This search concerns 15 crystals that contain germanium, of which one with a formation energy within 0.0900 eV/atom of −0.6134 eV/atom is to be found. Each candidate is evaluated separately in CP2K with PBE.

The candidates and their previously known mean atomic masses are as follows.

| candidate | structure | mean atomic mass (u) |
|---|---|---|
| ZrCo5RuGe6 | Cmm2 | 71.0 |
| Zr2Ge2PBr | P4mm | 73.1 |
| GeSnN2 | R-3m | 54.8 |
| ZrHf2GeO8 | Amm2 | 54.1 |
| Si2GePbN4O2 | P1 | 42.4 |
| GeSn3Sb4 | P-3m1 | 114.5 |
| W2Si3Ge | Cm | 87.4 |
| Zr2HfGeS8 | P-4m2 | 57.5 |
| Cd2SiGeO6 | R3 | 42.2 |
| In2AuPtGe2 | R-3m | 127.8 |
| Sc2GeTe2Se2 | Pmm2 | 82.2 |
| Pd6SiGe2 | P3 | 90.2 |
| InRe6GeC2 | P4/mmm | 132.9 |
| NiPd2RuGe4 | Pm | 82.9 |
| Ti3Co3SiGe2 | P-62c | 54.9 |

In earlier results for crystals that contain germanium, the mean atomic mass and the formation energy mostly rise together: a higher mean atomic mass goes with a higher formation energy. This trend is used in selecting the next candidate. Starting with Zr2Ge2PBr, a value of −0.7881 eV/atom was obtained. As the last result is too low, Sc2GeTe2Se2, with a higher mean atomic mass (82.2 u), was calculated next and gave −1.0270 eV/atom. The result for Sc2GeTe2Se2 moved away from the target, contrary to the rule of thumb, so the mean atomic mass is evidently not the only factor. The search continues. To bring the value up, the next pick had a higher mean atomic mass. It was Pd6SiGe2, whose mean atomic mass was 90.2 u, and the result was −0.5246 eV/atom. A suitable crystal has been found in Pd6SiGe2, with −0.5246 eV/atom, after three runs in total.